The band gap of Ga4SbAsP2 (Pmm2) as a function of biaxial strain in the (100) plane

The aim is to find the biaxial strain in the (100) plane that brings the band gap of Ga4SbAsP2 (Pmm2) to 0.197 eV, to within 0.020 eV. Calculations use PBE in VASP. Only the settings -2, -1, 0 and +2 % are available for runs.

At +2 %, the first result is 0.000 eV.

Because the first run already sat at one end of the range and came out too low, the search can only move to one side. With -1 %, the result is 0.356 eV.

Next, a linear estimate: about +0.3 %. The nearest available setting is 0 %, and it gives 0.198 eV.

Since this falls within the tolerance, no further run is needed.